# Tuning the volume per atom of TiSnS4 (Imma) by varying the biaxial strain in the (001) plane

For TiSnS4 (Imma), the biaxial strain in the (001) plane was varied to bring the volume per atom to 20.836 Å³, within 0.060 Å³. Each run was a PBEsol calculation in SIESTA 5.4.2. For this question, the available settings were -4.5, -3, -1.5 and 0 %, and each run used one of these values.

The search began at -1.5 %, with a result of 21.173 Å³. At this point the value was too high. From physics, stretching a crystal usually gives it more volume. Following this, -4.5 % was run next and gave 20.414 Å³. A straight line through the last two runs reached the target at about -2.8 %. The nearest available setting was -3 %, which gave 20.799 Å³. This met the target of 20.836 Å³ within the tolerance, so the search was complete.